At which biaxial strain in the (0001) plane does the maximum zone-centre phonon frequency without LO shift of ZnCdSeS (P3m1) reach 289 cm⁻¹, within 1 cm⁻¹? This was determined by PBE calculations in VASP 6.6.1. Calculations are available only at -2.4, -1.2, 0, +1.2 and +2.4 %.

The first run, at 0 %, gives 281 cm⁻¹. The result lies too low, and one run alone does not indicate the direction of change. A second calculation at -2.4 % yields 289 cm⁻¹. The result is within the tolerance, so no further runs are needed. The search required two runs in total.